### Crystals of two elements screened by density

Among 13 crystals of two elements, one with a density of 6.09 g/cm³, within 0.10 g/cm³, was sought. Each candidate was calculated in turn with PBE+U in VASP 6.6.1. Known values of mean atomic mass for the candidates are listed below.

\begin{tabular}{lrr}
\hline
candidate & structure & mean atomic mass (u) \\
\hline
MgB2 & P6/mmm & 15.31 \\
ZnTe & zinc blende & 96.49 \\
CuO & P4\_2/mmc & 39.77 \\
NiF2 & rutile & 32.23 \\
GdS & rock salt & 94.66 \\
CoF2 & rutile & 32.31 \\
SnO2 & P6\_222 & 50.24 \\
WO2 & P4\_2/mnm & 71.95 \\
CuS & P4\_2/mmc & 47.80 \\
VO2 & P4\_2/mnm & 27.65 \\
LaS & rock salt & 85.48 \\
MnO & rock salt & 35.47 \\
CuSe & P4\_2/mmc & 71.26 \\
\hline
\end{tabular}

Among crystals of two elements, a higher mean atomic mass mostly went with a higher density in earlier results, and the search made use of this.

The first candidate was GdS, with a density of 7.13 g/cm³. This was too high, so a crystal with a lower mean atomic mass came next: WO2, with a mean atomic mass of 71.95 u. It gave 10.57 g/cm³. WO2 did not follow the rule of thumb, and its result lay further from the target. The mean atomic mass was thus not all that counted, and the search went on. Since the value was too high, MgB2 was calculated next, as its mean atomic mass of 15.31 u was lower. The result was 2.65 g/cm³. The straight line through the two latest results met the target at a mean atomic mass of about 39.91 u, and CuO, at 39.77 u, was the nearest candidate left. It gave 6.05 g/cm³. The value was within the tolerance, so this crystal was taken as the result of the search.